The aim is a crystal with a band gap of 2.10 eV, within 0.09 eV, chosen from 13 crystals of space group R-3m that contain nitrogen. Candidates are calculated one by one with PBE0@PBE in GPAW 26.7.0. I should add that the structures themselves were relaxed earlier with PBE, not with the method used for these values. For every candidate the mean atomic mass is known in advance, as the following table shows.

\begin{tabular}{lr}
\hline
candidate & mean atomic mass (u) \\
\hline
AlGa4In3N8 & 48 \\
Li7Ag2N3 & 26 \\
ZrSi5N8 & 25 \\
HfSi5N8 & 31 \\
Al3Ga4InN8 & 37 \\
Si5PbN8 & 33 \\
ZnSnN2 & 53 \\
Si5GeN8 & 23 \\
GaAlN2 & 31 \\
Sr2NF & 52 \\
MgGeN2 & 31 \\
ZnSiN2 & 30 \\
MgSiN2 & 20 \\
\hline
\end{tabular}

Earlier results tell me that, for crystals of space group R-3m that contain nitrogen, the band gap mostly goes down when the mean atomic mass goes up. This guides which candidate I try next.

To begin, I calculate Li7Ag2N3 and obtain a band gap of 2.20 eV.

The result is too high. The next candidate should have a higher mean atomic mass, so I take ZnSiN2, with 30 u, and obtain 4.17 eV.

The result for ZnSiN2 moved away from the target, against the rule of thumb, so the mean atomic mass is not all that matters. I carry on with the search. Since the value lies above the target, I choose a crystal with a higher mean atomic mass. This is AlGa4In3N8 (48 u), which gives 2.08 eV.

This is close enough to the target of 2.10 eV, so I stop here with this crystal after three runs.